This memo records a search for the share of In replaced by Al at which InP (zinc blende) has a Poisson's ratio of 0.283, within 0.001, using PBEsol in GPAW 26.7.0. Runs are available only at the following settings: 0, 25, 50, 75 and 100 %.

The first run, at 100 %, gives 0.277.

Result of the first run, made at an extreme setting: too low. This leaves settings on one side only. 50 % is run next and gives 0.288.

Drawing a straight line through the last two points puts the target near 73 %. The run at 75 %, the closest available setting, gives 0.283.

This is within tolerance of the target, and the search ends.